### Search over pressure for a prescribed volume per atom of ZrPt3Si3Ge (Pm)

We sought the pressure at which the volume per atom of ZrPt3Si3Ge (Pm) reaches 15.50 Å³, within 0.06 Å³, using PBE calculations in CP2K. Runs are available at 0, 4, 8 and 12 GPa and at no other settings.

We began at 0 GPa, which yields 16.38 Å³. Given that pressure lowers the volume per atom, and that the value found so far is too high, the search continues at 4 GPa. The result there is 15.91 Å³. A straight line through the last two runs reaches the target at about 7.5 GPa. The nearest available setting is 8 GPa, which gives 15.52 Å³. As this falls within the tolerance, the search stops, having taken three runs in total.